To find the strain along [001] under uniaxial stress at which GeO2 (rutile) has a mean nearest-neighbour distance of 1.8485 Å within 0.0020 Å, runs at several settings are calculated with rSCAN in VASP. Calculations are available only at -3.6, -2.4, -1.2 and 0 %.

A first run at 0 % yields 1.8774 Å. So far the value is too high. It is known that stretching a crystal usually moves its atoms apart, and this points to −1.2 % as the next setting. The calculation there gives 1.8670 Å. A linear estimate from the two latest runs gives about −3.3 %. Running at −3.6 %, the closest available setting, yields 1.8471 Å. The run at −3.6 % gives 1.8471 Å, which meets the target of 1.8485 Å. This ends the search after three runs.